TeO3 (R-3c): solving for the biaxial strain in the (10-10) plane at a wanted electronic permittivity

Calculations with r2SCAN in the unnamed plane-wave code were used to find the biaxial strain in the (10-10) plane at which the electronic permittivity of TeO3 (R-3c) is 4.59, within 0.01. Only -1.6, -0.8, 0, +0.8 and +1.6 % can be run, and nothing in between.

At +1.6 % the result is 4.66.

Too high at the extreme setting means the remaining settings are all on one side. The next run uses 0 % and returns 4.54.

A straight-line estimate through the last two runs gives about +0.67 %. Running the nearest setting, +0.8 %, yields 4.60.

That is close enough to 4.59 to be within the tolerance, so no further runs are needed.